The aim is a minimum optical phonon frequency of 38.5 cm⁻¹, within 4.0 cm⁻¹, among 12 crystals of four elements. Each candidate gets its own PET-OMAD-S calculation in UPET.

The table below collects the bulk modulus of each candidate, known from previous calculations.

\begin{tabular}{lrr}
\hline
candidate & structure & bulk modulus (GPa) \\
\hline
HfMoPC & P3m1 & 211.75 \\
YSc3In2N6 & C2/m & 185.02 \\
Al5Ga2Sb2As5 & R3m & 60.40 \\
CaZnC2O6 & R-3 & 97.37 \\
Ga4InSb2As3 & Cm & 54.10 \\
Cs2InAuCl6 & P4/mmm & 29.13 \\
Al3GaInAs5 & Imm2 & 63.69 \\
Bi3SbTe5Se & Cm & 29.51 \\
MgZnSn2O6 & R3 & 151.93 \\
RbLaAsCl & R3m & 28.88 \\
Al2Ga5Bi3As4 & R3m & 49.60 \\
La2ZnNiSe6 & R-3 & 67.25 \\
\hline
\end{tabular}

Within crystals of four elements, earlier results mostly pair a higher bulk modulus with a higher minimum optical phonon frequency. The selection follows this.

For Al3GaInAs5, the first candidate, the calculated minimum optical phonon frequency is 48.2 cm⁻¹.

With the value too high, Ga4InSb2As3 comes next for its lower bulk modulus of 54.10 GPa, and it gives 46.4 cm⁻¹.

The result lies above the target, so the search moves to a lower bulk modulus. Al2Ga5Bi3As4, at 49.60 GPa, gives 22.2 cm⁻¹.

Search closed without a result. The target was 38.5 cm⁻¹, and from the completed runs and the search rule the bulk modulus needed falls between 49.60 GPa and 54.10 GPa. For the candidates still untried, every bulk modulus lies outside that range. Ga4InSb2As3's result of 46.4 cm⁻¹ came closest.